We ask at which share of Mg replaced by Zn the density of MgO (rock salt) reaches 5.075 g/cm³, within 0.200 g/cm³, and answer this with PET-OMat-S calculations in UPET 0.3.1. Calculations are available only at the following settings: 0, 25, 50, 75 and 100 %.

At 75 %, the initial run returns 5.854 g/cm³. Being above the target, this result calls for a second run to fix the direction. At 100 %, the value is 6.610 g/cm³. From a linear estimate based on the last two runs, the target should lie near 49 %. A run at the nearest available setting, 50 %, gives 5.081 g/cm³. The value falls within the tolerance, and the search stops here, having used three runs.

The following table summarizes each of the runs described above, in order of execution.

```
share replaced (%)  density (g/cm³)
75                            5.854
100                           6.610
50                            5.081
```